Sought is a crystal among 12 films that contain aluminium whose electron affinity lies within 0.1 eV of 2.4 eV. Calculations use PBEsol+D3 in SIESTA 5.4.2, one candidate after another. The crystal structures were relaxed beforehand with another method, PBE. For each candidate, earlier calculations provide the band gap:

\begin{tabular}{lrrr}
\hline
candidate & crystal structure & film & band gap (eV) \\
\hline
AlIn2P3(11-20) & P3m1 & 6.2 Å & 0.7 \\
Al2O3(100) & C2/m & 11.6 Å & 4.1 \\
LaAlO3(100) & I4/mcm & 8.1 Å & 3.7 \\
Al2InSb3(11-20) & P3m1 & 4.5 Å & 1.4 \\
AlAs(110) & zinc blende & 10.1 Å & 0.8 \\
AlGa2SbAs2(010) & Cm & 4.2 Å & 1.5 \\
AlN(110) & zinc blende & 6.2 Å & 2.5 \\
AlGa5N6(10-10) & P31m & 14.4 Å & 2.0 \\
AlInAsP(11-20) & R3m & 4.1 Å & 2.0 \\
AlGa2AsP2(11-20) & P3m1 & 4.0 Å & 1.9 \\
GaAlSb2(11-20) & R3m & 13.2 Å & 0.7 \\
AlGaO3(11-20) & R3c & 9.9 Å & 2.1 \\
\hline
\end{tabular}

Earlier results for films that contain aluminium show that those with a larger band gap mostly have a smaller electron affinity. This guides the choice of the next candidate. For GaAlSb2(11-20), the first candidate, the calculation gives 3.9 eV. Too high. Next is AlN(110), chosen for its larger band gap of 2.5 eV, and it gives 3.3 eV. Above the target: a larger band gap is needed, and LaAlO3(100), at 3.7 eV, gives 2.4 eV. This is the crystal that was looked for, so the search ends here.